Tuning the density of ScInSeO2 (P2/m) by pressure

The aim here is to find the pressure at which ScInSeO2 (P2/m) has a density of 6.0 g/cm³, to within 0.1 g/cm³. The runs were done with PBEsol in VASP 6.6.1. Bear in mind that we can only look at 0, 5, 10, 15 and 20 GPa, since those are the settings for which runs can be done here.

The search begins at 0 GPa, which gives 5.4 g/cm³. The value so far is too low. Since pressure raises the density, the next setting to try is 10 GPa, which gives 6.0 g/cm³. This is within the tolerance of the target, so the search stops here after two runs.